In this example, the question is which of 11 crystals of space group C2/m that contain tin has a maximum zone-centre phonon frequency without LO shift of 340.15 cm⁻¹, within 10.00 cm⁻¹. We calculate the maximum zone-centre phonon frequency without LO shift for one candidate at a time, using PET-OMAD-S in UPET. The following table shows the mean atomic mass of each candidate, known in advance.

| candidate | mean atomic mass (u) |
|---|---|
| SiGeSn2 | 84.53 |
| Cd3SnTe2Se2 | 108.64 |
| Ge3SnS4 | 58.10 |
| SnPb3Te2Se2 | 144.18 |
| ZrPtSn2S8 | 65.02 |
| Li4AlAgSn2 | 50.00 |
| Cu2AgSn2 | 94.48 |
| Tl2SnPbTe4 | 155.63 |
| Hg3Sn | 180.12 |
| In2Au3Sn | 156.54 |
| K4AlAgSn2 | 66.08 |

For crystals of space group C2/m that contain tin, earlier results show a common pattern: when the mean atomic mass is higher, the maximum zone-centre phonon frequency without LO shift is mostly lower. Let's use that to pick candidates.

As a first try, Cd3SnTe2Se2 gives 142.66 cm⁻¹. Because the result is too low, we choose Li4AlAgSn2, whose mean atomic mass of 50.00 u is lower. Its result is 376.89 cm⁻¹. Using a straight line through the two latest results, the estimate is a mean atomic mass of about 59.20 u. Of the candidates left, Ge3SnS4 (58.10 u) is closest, and its result is 236.79 cm⁻¹. After three runs, it is time to take stock. The rule behind the search, together with the results we have, places the wanted mean atomic mass between 50.00 u and 58.10 u. No candidate that is still untried lies in that range. Of everything computed, Li4AlAgSn2 came nearest, at 376.89 cm⁻¹.